The task: find one of 9 crystals that contain gallium whose minimum direct gap is 1.207 eV, within 0.100 eV. We calculate candidates one by one with r2SCAN+rVV10 in VASP. The geometries are those relaxed with PBE, not with the method used for the values.

The table gives the known mean atomic mass of each candidate.

| candidate | structure | mean atomic mass (u) |
|---|---|---|
| AlGaO3 | C2/m | 29 |
| Ga3SbAsP | Imm2 | 73 |
| GaInCu2O4 | P-3m1 | 47 |
| AlGaO3 | Cc | 29 |
| AlGaIn2O6 | R3 | 42 |
| GaIn2As2P | I-4m2 | 80 |
| GaIn2N3 | P3m1 | 57 |
| Al4Ga3As7 | R3m | 60 |
| Ga3InO6 | Cm | 42 |

Earlier results for crystals that contain gallium show that those with a higher mean atomic mass mostly have a smaller minimum direct gap. We use this to guide the choice. GaIn2N3 goes first. It gives 0.207 eV. Below the target. Next comes AlGaIn2O6, with a lower mean atomic mass of 42 u. It gives 2.687 eV. A straight line through the last two results puts the target at a mean atomic mass of about 51 u. GaInCu2O4 comes nearest among those left, with 47 u. It gives 1.235 eV. So this crystal is the one we want. The search ends.